For ZnS (P6_3mc), the biaxial strain in the (0001) plane is varied until the strain normal to the plane comes to −1.810 %, within 0.200 %. The calculations use Stillinger-Weber in LAMMPS. No settings other than -1.6, -0.8, +0.8 and +1.6 % can be run.

The search begins at +0.8 %, which gives −0.878 %.

Because a crystal that is stretched in a plane usually gets thinner across it, a value that is too high calls for a move toward +1.6 %. That run gives −1.728 %.

This is within the tolerance, and the search ends after two runs.